### Matching a chosen ionisation energy among films with (11-20) faces: a worked exercise

We are given 11 films with (11-20) faces. We look for one whose ionisation energy equals 4.85 eV to within 0.06 eV. Each candidate is calculated separately with PBE in VASP. We already know the band gap for every candidate from earlier calculations. They are collected in the following table.

\begin{tabular}{lrrr}
\hline
candidate & crystal structure & film & band gap (eV) \\
\hline
ZnCdHgSe3(11-20) & P3m1 & 4.3 Å & 1.686 \\
NaLaSeO(11-20) & R3m & 12.0 Å & 1.778 \\
TaSiC2(11-20) & R3m & 6.4 Å & 0.182 \\
AlN(11-20) & wurtzite & 11.0 Å & 2.930 \\
Si2GeSn(11-20) & P3m1 & 4.1 Å, H-capped & 2.705 \\
AlBPN(11-20) & P3m1 & 7.9 Å & 1.699 \\
Ga5In10Sb4As11(11-20) & – & 11 Å, Sb at the surface & 0.599 \\
MgZnSeS(11-20) & P3m1 & 4.1 Å & 3.082 \\
MgSiN2(11-20) & P3m1 & 4.7 Å & 1.493 \\
AlGa2N3(11-20) & P3m1 & 6.4 Å & 1.767 \\
Si(11-20) & R-3 & 7.1 Å, H-capped & 1.386 \\
\hline
\end{tabular}

We can use a trend found in earlier results for films with (11-20) faces. In these crystals, the ionisation energy is mostly higher where the band gap is larger. That guides our choice. The first candidate is MgSiN2(11-20). Its ionisation energy comes out as 5.11 eV. We are above the target. We therefore move to a smaller band gap. The candidate Ga5In10Sb4As11(11-20) has 0.599 eV and gives 4.69 eV. The result falls short of the target. The next candidate should have a larger band gap. We take Si(11-20), whose band gap is 1.386 eV, and obtain 4.87 eV. The tolerance is met. We have found the crystal after three runs.